This search asks at which biaxial strain in the (100) plane the volume per atom of AgInTe2 (I-42d) reaches 33.589 Å³, within 0.030 Å³. HSE06 calculations in the unnamed code answer it. A run is possible at -2.4, -1.6, -0.8 and 0 %, and at no setting in between or beyond.

The search begins at −0.8 %, which gives 34.015 Å³. Because the value is too high and stretching a crystal usually gives it more volume, the search chooses −1.6 % next. That run returns 33.810 Å³.

A linear estimate from the last two runs puts the target near −2.46 %. We run at −2.4 %, the closest setting available, and obtain 33.597 Å³. The result is close enough to the target, and no further run is needed.